# Finding the biaxial strain in the (001) plane that gives Al2AsP (P-4m2) the wanted volume per atom

Using PBEsol in Quantum ESPRESSO, we look for the biaxial strain in the (001) plane at which the volume per atom of Al2AsP (P-4m2) equals 21.795 Å³ to within 0.060 Å³. Keep in mind that calculations are available only at 0, +1.5, +3 and +4.5 %, so the answer has to be one of these settings.

The calculation at 0 % comes out at 21.622 Å³. So far the result is too low. Recall that stretching a crystal usually gives it more volume. Following that, we try +3 % next and obtain 22.208 Å³. A straight line through the last two runs reaches the target at about +0.9 %. The nearest available setting is +1.5 %, which gives 21.928 Å³. Neither 0 % nor +1.5 % gives a result within the tolerance, although the target of 21.795 Å³ lies between them and they are adjacent settings. The closest result is the one for +1.5 %, namely 21.928 Å³. A straight-line estimate between the two places the target at about +0.8 %.